The task is to find the biaxial strain in the (010) plane that brings the mean nearest-neighbour distance of Si5GeN8 (Pm) to 1.7500 Å within 0.0020 Å. I use PET-OMat-S+D3(BJ) in UPET 0.3.1 for each run. The settings available to me are -1.2, 0, +1.2 and +2.4 %, and nothing in between.

Starting at +2.4 %, I get 1.7607 Å. The result is too high. I know that stretching a crystal usually moves its atoms apart, so the next setting is 0 %. It gives 1.7400 Å. A straight line through the last two runs reaches the target at about +1.2 %. The nearest available setting is +1.2 %, which gives 1.7511 Å. This is within the tolerance, so the search ends here after three runs.